The aim was to find the pressure for which the lattice parameter a of BeS (zinc blende) equals 4.685 Å within 0.008 Å. All runs used PBEsol in GPAW 26.7.0. Calculations are available only at the following settings: 0, 3, 6, 9 and 12 GPa.

The search started at 0 GPa with a result of 4.851 Å. Because pressure usually shortens the lattice parameters, a value that is too high indicates on which side the target lies. The next run was therefore made at 3 GPa and yielded 4.804 Å. A linear estimate from the last two results places the target near 10.6 GPa. At the closest available setting, 12 GPa, we obtain 4.689 Å. This lies within the tolerance of the target value, and the search therefore stops here.